How to find the pressure that gives KBr (rock salt) a wanted minimum direct gap

Our question is simple to state: what pressure brings the minimum direct gap of KBr (rock salt) to 5.202 eV, to within 0.040 eV? Calculations with PBEsol in SIESTA will tell us. Runs are available at 0, 1.5, 3 and 6 GPa and at no other settings.

The first run, at 0 GPa, gives 4.466 eV.

The value from the first run, made at the end of the range, is too low. The remaining settings all lie on one side, so 3 GPa comes next. It yields 4.875 eV.

Drawing a straight line through the last two results, we expect the target near 5.4 GPa. We run at 6 GPa, the closest setting we can use, and get 5.183 eV.

This lies within the tolerance, so we are done.